To find a crystal among 11 crystals of three elements with a transverse speed of sound of 2.382 km/s, within 0.080 km/s, the candidates were calculated one by one with PET-OMat-S, using UPET.

Before the search, the volume per atom of every candidate was available from earlier work, and these values were tabulated as follows.

<table>
<tr><th>candidate</th><th>structure</th><th>volume per atom (Å³)</th></tr>
<tr><td>Ta2VC3</td><td>C2/c</td><td>10.6</td></tr>
<tr><td>LiCu4S4</td><td>P-3m1</td><td>16.1</td></tr>
<tr><td>LaMo2B2</td><td>I4/mmm</td><td>16.0</td></tr>
<tr><td>MoSi3C4</td><td>P-43m</td><td>11.2</td></tr>
<tr><td>MgAuSn</td><td>half-Heusler</td><td>23.1</td></tr>
<tr><td>CsRb2Ga9</td><td>I-4m2</td><td>26.4</td></tr>
<tr><td>K3NaH4</td><td>Pmmm</td><td>20.9</td></tr>
<tr><td>Ni2AgIr3</td><td>P3m1</td><td>14.0</td></tr>
<tr><td>Zr3BiN</td><td>Cmcm</td><td>19.4</td></tr>
<tr><td>Ga3SbAs2</td><td>I-4m2</td><td>25.8</td></tr>
<tr><td>Al4CoNi3</td><td>Im-3m</td><td>11.9</td></tr>
</table>

Among crystals of three elements, earlier results had shown that a larger volume per atom was mostly accompanied by a lower transverse speed of sound. I used this to choose the next candidate. First, MgAuSn was calculated, with a result of 1.111 km/s. The result was too low. A candidate with a smaller volume per atom was therefore chosen, LiCu4S4 at 16.1 Å³, and it gave 1.895 km/s. Based on a linear estimate from the last two results, the target corresponded to a volume per atom of about 11.8 Å³. Next came Al4CoNi3, the nearest remaining candidate (11.9 Å³), which gave 3.384 km/s. From the last two results, a straight line suggested a volume per atom of about 14.7 Å³. Among those left, Ni2AgIr3 was nearest at 14.0 Å³, and its result was 2.333 km/s. This was the crystal that had been sought, and the search ended there.